### Locating the biaxial strain in the (0001) plane at which Al4Se3S (P3m1) attains a given band gap

Calculations with LDA in VASP 6.6.1 are used to locate the biaxial strain in the (0001) plane at which the band gap of Al4Se3S (P3m1) reaches 1.12 eV to within 0.01 eV. Runs are limited to -1.5, -1, -0.5 and 0 %, and no intermediate settings are available.

At −1.5 %, the starting point, the result is 1.21 eV. A value that is too high at the outermost setting leaves only one direction for the search. The next run therefore used −1 %, and the value obtained was 1.17 eV.

A linear estimate from the last two results places the target near −0.38 %. We therefore run at −0.5 %, the closest available setting, and obtain 1.13 eV. The deviation from the target is now within the tolerance. In all, three runs were made.